Identifying, among crystals of space group P6_3mc, a crystal with the required electronic permittivity

To identify, among 8 crystals of space group P6_3mc, a crystal with an electronic permittivity of 6.802 to within 0.200, PBEsol calculations in VASP are carried out for one candidate after another.

For each candidate the minimum direct gap has been computed before, and the results are set out here.

| candidate | minimum direct gap (eV) |
|---|---|
| Zn2SeS | 1.44 |
| CaAlAsO | 2.31 |
| ZnS | 2.12 |
| LiCSN | 4.41 |
| LiMgSb | 1.32 |
| TiGeO4 | 4.36 |
| CuSeCN | 1.82 |
| CaAlPO | 2.92 |

Which candidate to try is decided with reference to crystals of space group P6_3mc, for which earlier work shows that a larger minimum direct gap is mostly accompanied by a lower electronic permittivity.

1. Starting with CuSeCN, one obtains an electronic permittivity of 5.003.
2. The next candidate, LiMgSb, has a smaller minimum direct gap, namely 1.32 eV, since the last result was too low. Its value is 10.919.
3. The two most recent results, taken as lying on a straight line, indicate a minimum direct gap of approximately 1.67 eV. Zn2SeS, with 1.44 eV, is closest to this and yields 6.660.

This is the crystal that was sought, and the search ends after three runs.